Target: an elastic constant C11 of 375.9 GPa (tolerance 3.0 GPa) for YB2 (P6/mmm), to be reached by adjusting the pressure. Method PET-OMAD-S, code UPET. Runs are possible at 0, 4, 8 and 12 GPa only.

A first calculation at 0 GPa yields 329.1 GPa. Because the first run sat at the edge of the range and its value was too low, the search can only move in one direction. 4 GPa is next and yields 357.4 GPa. A linear estimate from the last two runs puts the target near 6.6 GPa. The next run is at 8 GPa, the closest setting available, and gives 376.4 GPa. This is within the tolerance, and the search ends after three runs.